Adjusting the share of In replaced by Tl to obtain a chosen lattice parameter a for In4CdAs4Se (R3m)

This study searches for the share of In replaced by Tl that brings the lattice parameter a of In4CdAs4Se (R3m) to 4.388 Å, to within 0.003 Å, using MACE-MPA-0+D3(BJ) calculations in MACE. Runs can be performed at 0, 25, 50 and 75 %, and at no settings in between.

A first calculation at 25 % returns 4.345 Å.

This is too low, and a single run does not show which direction to go, so a second run is made at 75 %. It gives 4.386 Å. Since this falls within the tolerance, the search is finished.